Locating a prescribed volume per atom within a set of crystals that contain aluminium

The search covers 13 crystals that contain aluminium. The target is a volume per atom of 16.539 Å³ with a tolerance of 0.700 Å³, and each candidate is calculated singly with PBEsol in VASP 6.6.1.

The candidates and their known mean atomic masses are listed below.

```
candidate       structure  mean atomic mass (u)
Na6AlGaF12           R-3m                  23.1
AlCoPt               P3m1                  93.7
AlIn4Sb2As3            Cm                  95.5
YAlIn2N4            I-4m2                  50.2
Al3BiAsP             Imm2                  66.0
AlSb             P4_2/mnm                  74.4
Na2AlGaO4           P-3m1                  25.8
Al3NiRu2            P-3m1                  57.0
SrAl2Ge2O8            P-3                  31.9
Al2Rh        antifluorite                  52.3
LaYAl2O6             Pmma                  37.8
Al4As3PO16            I-4                  25.8
Al7Sb2As5             R3m                  57.6
```

Among crystals that contain aluminium, the mean atomic mass and the volume per atom mostly rise together, according to earlier results. The search uses this relation. The calculation begins with AlSb and yields 30.893 Å³. Too high a value calls for a lower mean atomic mass. The candidate Na2AlGaO4, with 25.8 u, is calculated next and gives 11.780 Å³. A linear estimate based on the two most recent results suggests a mean atomic mass of about 37.9 u. The nearest remaining crystal is LaYAl2O6, whose mean atomic mass is 37.8 u. It gives 10.451 Å³. The rule of thumb fails for LaYAl2O6, whose result lies further from the target. Other factors besides the mean atomic mass must play a role. The search proceeds. Since the result is too low, a candidate with a higher mean atomic mass is chosen. Al7Sb2As5 has a mean atomic mass of 57.6 u and gives 24.675 Å³. Fitting a straight line through the last two results points to a mean atomic mass of about 46.3 u. YAlIn2N4 is the closest candidate left, at 50.2 u, and gives 12.142 Å³. Drawing a straight line through the two latest results gives a mean atomic mass of roughly 52.8 u. Among those left, Al2Rh lies nearest, at 52.3 u. It yields 16.420 Å³. This is the crystal that was looked for. No further candidate needs to be examined.